# Share of Sn replaced by Ge and the lattice parameter c of MgSn3O4 (Amm2)

At which share of Sn replaced by Ge does the lattice parameter c of MgSn3O4 (Amm2) reach 9.55 Å, within 0.05 Å? Calculations with rVV10 in the unnamed plane-wave code answer this. The calculations can be done at 0, 33.3, 66.7 and 100 % only.

The search begins at 66.7 %, with a result of 9.28 Å. The value is too low. A single run gives no direction, so we try 33.3 %. The result is 9.58 Å. This matches the target within the tolerance, so the search ends after two runs. Interpolation between the runs puts an exact value of 9.55 Å near 36.6 %.